Question: which of 11 crystals of space group Pmm2 has a band gap of 0.708 eV, within 0.040 eV? We calculate the band gap one candidate at a time, using PBE+D3(BJ) in GPAW 26.7.0. Before these calculations, all structures had been relaxed with PBEsol.

Known values of mean atomic mass for the candidates:

```
candidate      mean atomic mass (u)
Al4SbAs2P                      51.3
Mg4Te2SeS                      57.9
AlGa2InSbAs3                   78.5
GaInSbAs                       95.3
In4SbAs2P                      95.2
Mg3SbAs                        53.9
Ga3InAs2P2                     67.0
Al2GaInSb2As2                  79.0
In8SbAs6P                      95.1
Al4BiSb3                       85.3
Zn5Cd3                         83.0
```

For crystals of space group Pmm2, earlier results link mean atomic mass and band gap. As the mean atomic mass rises, the band gap usually falls. The choice follows that link. The first candidate is Al2GaInSb2As2. Its band gap comes out as 0.268 eV. Too low. We move to a lower mean atomic mass and try Mg4Te2SeS (57.9 u). The result is 1.850 eV. Above target. The next choice is AlGa2InSbAs3, with a higher mean atomic mass of 78.5 u. Its result is 0.000 eV. Drawing a straight line through the last two results gives a mean atomic mass of about 70.6 u. We pick Ga3InAs2P2, whose mean atomic mass of 67.0 u is closest. It gives 0.692 eV. This crystal meets the target of 0.708 eV within the tolerance. We stop here, after four runs.